### Selection from crystals that contain hafnium by mean nearest-neighbour distance

Candidates: 12 crystals that contain hafnium. Target: a mean nearest-neighbour distance of 1.8708 Å, within 0.0300 Å. Method CHGNet 0.3.0, code the chgnet package, one candidate per run. For all candidates, the mean atomic mass is known beforehand:

| candidate | structure | mean atomic mass (u) |
|---|---|---|
| HfFe2 | P6_3/mmc | 96.7 |
| Sr3ZrHfO7 | I4mm | 53.7 |
| Sr2HfTiO6 | P4/mmm | 49.8 |
| Sr3HfMn2O9 | P4/mmm | 46.3 |
| HfVSe4 | P4/mmm | 90.9 |
| HfSiO4 | Cmmm | 45.1 |
| HfGeO4 | Pmn2_1 | 52.5 |
| ZrHfTiO6 | P3m1 | 46.0 |
| Hf3Ge2 | P4/mbm | 136.1 |
| ZrHf3O8 | P-4m2 | 62.9 |
| HfTe2 | Fd-3m | 144.6 |
| HfTiN2 | P-6m2 | 63.6 |

The choice follows a trend seen in earlier results for crystals that contain hafnium: where the mean atomic mass is higher, the mean nearest-neighbour distance is mostly larger.

Starting with Hf3Ge2 gives a mean nearest-neighbour distance of 2.7364 Å. Since the value is above the target, a candidate with a lower mean atomic mass follows: Sr3HfMn2O9, at 46.3 u. Result: 2.1107 Å. The result exceeds the target. Next is a crystal with a lower mean atomic mass, HfSiO4 (45.1 u), which gives 1.8535 Å. It matches the target of 1.8708 Å. Search complete after three runs.